## Searching among crystals of three elements for a given band gap

I wanted to find out which of 13 crystals of three elements had a band gap of 2.714 eV, within 0.100 eV. The candidates were calculated one at a time with PBEsol0 in PySCF. All crystals had first been relaxed with PBE, and these structures were then used for the calculations. The table below gives the mean atomic mass of every candidate, which was known before the search.

| candidate | mean atomic mass (u) |
|---|---|
| Al2SbP (P3m1) | 51.7 |
| Cd4SeS3 (Pmm2) | 78.1 |
| Sc3InN4 (P-43m) | 38.2 |
| Al2AsP (P-4m2) | 40.0 |
| GeSiO3 (Amm2) | 29.7 |
| InAlN2 (P3m1) | 42.5 |
| Hg2TeSe (P3m1) | 151.9 |
| Al2PN (Pmc2_1) | 24.7 |
| SiPbC2 (P6_3mc) | 64.8 |
| Al4SbAs3 (Pmm2) | 56.8 |
| SrTiO3 (cubic perovskite) | 36.7 |
| Pb4TeSe3 (R3m) | 149.2 |
| LaTaO4 (P-4m2) | 64.0 |

The choice was guided by earlier results for crystals of three elements, in which a higher mean atomic mass was mostly found together with a smaller band gap.

The search began with Cd4SeS3. Its band gap came out as 2.181 eV. Because the result was too low, the search turned to a lower mean atomic mass. LaTaO4, with a mean atomic mass of 64.0 u, gave 4.206 eV. The last two results, joined by a straight line, pointed to a mean atomic mass of about 74.4 u. The next candidate was therefore SiPbC2, with 64.8 u, and it gave 2.353 eV. The search was stopped because no untried candidate had a mean atomic mass between 64.0 u and 64.8 u, which was the range where the results and the search rule placed the wanted crystal. The nearest value found was 2.353 eV, for SiPbC2.